The task: among 13 crystals of four elements, find one with a minimum direct gap of 4.0 eV, give or take 0.1 eV. Each candidate is calculated separately with HSE06, using VASP 6.6.1. The structures used here were relaxed beforehand with PBE.

The candidates and their known mean atomic mass are as follows.

| candidate | structure | mean atomic mass (u) |
|---|---|---|
| LaNbSi2O8 | I-4m2 | 35 |
| ZnHg2Te2Se | I-4m2 | 133 |
| Ba2SrTi3O9 | P3m1 | 43 |
| Sc3Al2GaN6 | R3 | 29 |
| LuTa2AlSe8 | Cm | 100 |
| Ge4PbTe3Se2 | I4mm | 104 |
| AlInCu2O4 | C2/m | 42 |
| Ba2SrTi3O9 | P4mm | 43 |
| ZrHf2TiO8 | Pmm2 | 52 |
| AlGa3InSb5 | R3m | 96 |
| ScGaCu2O4 | P-3m1 | 38 |
| SrLi4TeC | R3m | 36 |
| Y3Sc2InN6 | P3m1 | 46 |

This trend holds for crystals of four elements in earlier results: a higher mean atomic mass mostly comes with a smaller minimum direct gap. It helps us decide which candidate to try.

1. First up is Ge4PbTe3Se2, with a result of 0.3 eV.
2. This is too low, so a crystal with a lower mean atomic mass is chosen next: LaNbSi2O8, with a mean atomic mass of 35 u. It gives 3.8 eV.
3. A straight line through the last two results puts the target at a mean atomic mass of about 31 u. Of the remaining candidates, Sc3Al2GaN6 comes nearest (29 u), and it gives 4.0 eV.

The result is close enough, so the search can stop here with this crystal.